Which of the crystals of space group Cmcm that contain oxygen reaches a target mean nearest-neighbour distance

The question is which of 11 crystals of space group Cmcm that contain oxygen has a mean nearest-neighbour distance of 1.795 Å, to within 0.010 Å. We answer it with PBE calculations in VASP, one candidate at a time.

The table below lists the mean atomic mass of each candidate, which is known beforehand.

```
candidate,mean atomic mass (u)
Y2HfO5,54.5
HgIrO3,88.2
KTaO3,53.6
SrPbO3,68.6
BaCaZr2O6,45.6
TiFe2O5,29.9
LiVNiO4,25.8
La3NbO7,56.5
ZnSn2O5,47.8
CaCuO2,33.9
CaCoSO,36.8
```

Earlier results for crystals of space group Cmcm that contain oxygen show that those with a higher mean atomic mass mostly have a larger mean nearest-neighbour distance, and this trend guides the choice among the candidates.

The first candidate, KTaO3, gives 2.044 Å. Since the result is too high, the next candidate has a lower mean atomic mass. For TiFe2O5 (29.9 u), we obtain 1.928 Å. To bring the value down, we select LiVNiO4, whose mean atomic mass of 25.8 u is lower, and obtain 1.799 Å. This crystal meets the requirement, and no further candidates need checking.